Here 14 crystals that contain sodium are screened for a maximum zone-centre phonon frequency without LO shift of 177.94 cm⁻¹, within 30.00 cm⁻¹. The maximum zone-centre phonon frequency without LO shift of each candidate is computed separately with MACE-MPA-0 in MACE 0.3.16.

Earlier calculations give the bulk modulus of every candidate. These values are collected in the table below.

| candidate | bulk modulus (GPa) |
|---|---|
| NaSbTeSe (R3m) | 30 |
| NaBi3 (Cu3Au type) | 42 |
| NaScSn2O6 (C2/m) | 58 |
| Na2TaNbO6 (P4/m) | 132 |
| NaYZr2O6 (Fm-3m) | 167 |
| NaLaTa2O6 (Fm-3m) | 207 |
| Na6GeSe (P-6m2) | 15 |
| NaLiLa2Sn4O12 (Pm) | 129 |
| Na2CdSnO4 (P-6m2) | 64 |
| Na6SiSe (P-6m2) | 17 |
| Ba4NaBi3O (I4/mcm) | 24 |
| Na2TeO4 (Cmcm) | 34 |
| NaAg7O4 (R-3m) | 52 |
| Na2NbOsO6 (R-3) | 136 |

Earlier results for crystals that contain sodium show that those with a higher bulk modulus mostly have a higher maximum zone-centre phonon frequency without LO shift. This guides the choice of candidates. The first candidate, NaYZr2O6, gives 870.85 cm⁻¹. Since the result lies above the target, a crystal with a lower bulk modulus is taken next: Na6GeSe, at 15 GPa, which gives 189.05 cm⁻¹. This value is within the tolerance. The search thus ends after two runs with this crystal.